### Which share of Cu replaced by Nb gives Al2Cu (I4/mcm) the wanted lattice parameter c

The aim is the share of Cu replaced by Nb at which the lattice parameter c of Al2Cu (I4/mcm) comes to 4.8006 Å, within 0.0100 Å. The runs use r2SCAN in the unnamed plane-wave code. Only the settings 0, 6.25, 12.5 and 25 % can be computed.

Starting at 0 %, the value is 4.7770 Å. Starting from an end of the range gave a value that was too low. All remaining settings lie on one side, and 12.5 % is next. The result is 4.8990 Å.

The results at 0 % and 12.5 % bracket the target. A run at 6.25 % gives 4.8041 Å. This is within the tolerance, so the search ends.